Finding the biaxial strain in the (001) plane at which AlGa2InSb4 (Pm) attains a target strain normal to the plane

I searched for the biaxial strain in the (001) plane at which the calculated strain normal to the plane of AlGa2InSb4 (Pm) equals -0.5 % within 0.1 %. All runs used PET-OMAD-S in UPET. I could run the calculations only at the following settings: -1.6, -0.8, +0.8 and +1.6 %.

The first run, at -1.6 %, gave 1.1 %. It is known that a crystal that is stretched in a plane usually gets thinner across it. Because the current value was too high, this pointed to -0.8 % as the next setting, and the run there gave 0.5 %. From a straight line through the previous two runs, I estimated about +0.53 %. The nearest setting available was +0.8 %, where the value came out as -0.5 %. This is within the tolerance, so the search ended there after three runs.